Using SIESTA with PBE, runs at several values of the strain along [010] under uniaxial stress are made until the effective electron mass of Ba2ScTaO6 (Amm2) is within 0.005 mₑ of 0.768 mₑ. Runs are available only at the following settings: -0.5, 0, +0.5 and +1 %.

The search starts at 0 %, which gives 0.720 mₑ. The result falls short of the target. A second run at -0.5 % is needed to see which way to go, and it gives 0.704 mₑ. That moved away from the target. The next run therefore goes to the other side, to +0.5 %, and gives 0.770 mₑ. That falls within the tolerance, which completes the search in three runs.

The following table gathers every run described so far, listed in the order they were done.

| strain (%) | electron mass (mₑ) |
|---|---|
| 0 | 0.720 |
| -0.5 | 0.704 |
| 0.5 | 0.770 |